Screening crystals that contain tantalum for a target mean nearest-neighbour distance

Calculations with PBEsol in GPAW were run on one candidate at a time to find which of 11 crystals that contain tantalum had a mean nearest-neighbour distance of 2.5013 Å, within 0.0200 Å.

For each candidate, the mean atomic mass was known beforehand:

| candidate | structure | mean atomic mass (u) |
|---|---|---|
| Ta4As3P | C2 | 122.4 |
| BaTaO3 | cubic perovskite | 73.3 |
| HfTaSi2Ge2 | C2 | 93.5 |
| BaSrTaSnO6 | P4/mmm | 62.1 |
| Sr2CaTa3O9 | P4/mmm | 60.1 |
| TaAl2Cu | P4/mmm | 74.6 |
| TaS | WC type | 106.5 |
| TaCuSe3 | Amm2 | 96.3 |
| Hf2TiTaN4 | Cmmm | 80.2 |
| Ta5Ge3PbC3 | P3m1 | 113.8 |
| TaCo2Ru | P4/mmm | 100.0 |

In earlier results for crystals that contain tantalum, a larger mean nearest-neighbour distance was mostly found where the mean atomic mass was higher. This trend guided the search.

Ta4As3P was calculated first and gave 2.5604 Å. Being too high, the value called for a crystal with a lower mean atomic mass. TaS, at 106.5 u, was chosen and gave 2.4974 Å. This crystal was accepted as the one sought, which ended the search.